## Which of the crystals that contain selenium has the band gap we want

Here we have 15 crystals that contain selenium, and we want the one whose band gap is 0.599 eV, within 0.060 eV. We'll compute band gap candidate by candidate with LDA (VWN) in FLEUR. The atomic positions and cells were relaxed with PBEsol first.

We already have the mean atomic mass for every candidate, listed below.

```
candidate	structure	mean atomic mass (u)
Cd4Se3S	P-43m	89.83
RbMg2AsSe	I-4m2	57.59
Pb3TeSe2	P-3m1	151.19
MgSe	zinc blende	51.64
ZnCdSeS	Pmm2	72.21
CdPb3Se4	R-3m	131.24
Pt2TeSeS2	Pm	110.14
MgZnSe2	R3m	61.91
TlCu2Se2	I4/mmm	97.88
In4SeS3	Pm	79.30
ZrSe2	P4_2/nmc	83.06
Zn3Se2S	P3m1	64.36
Ge3TeSeS	I4mm	76.09
Ca2TeSe	P4/nmm	71.68
SnPb2Se3	P-3m1	128.34
```

So to pick the next candidate, we lean on what earlier results show for crystals that contain selenium: those with a higher mean atomic mass mostly have a smaller band gap.

1. We begin with CdPb3Se4 and get a band gap of 0.301 eV.
2. This is too low. A crystal with a lower mean atomic mass is next. This is Pt2TeSeS2, with a mean atomic mass of 110.14 u. It gives 0.000 eV.
3. So Pt2TeSeS2 took us further from the target, even though mean atomic mass said otherwise. Mean atomic mass is only a rough guide, and the search continues. Since the result is below the target, we pick In4SeS3 with its lower mean atomic mass of 79.30 u. That gives 0.583 eV.

So In4SeS3 is our crystal, with 0.583 eV. That took three runs.